**Steering the band gap of K2NaAlF6 (Fm-3m) with the biaxial strain in the (111) plane**

The goal is to find the biaxial strain in the (111) plane at which the band gap of K2NaAlF6 (Fm-3m) comes to 7.20 eV, give or take 0.01 eV. The tool for this is PBEsol, run in the unnamed code. The calculations could be run only at -2.25, -1.5, -0.75 and 0 %.

A first run at 0 % returns 7.03 eV. The first result, from an end of the range, was too low. All remaining settings lie on one side of it. The next choice is -0.75 %. That run returns 7.09 eV.

A linear estimate from the last two runs puts the target near -2.13 %. We run at -2.25 %, the nearest setting. The result is 7.19 eV. It lies within the tolerance of the target. No further run is needed.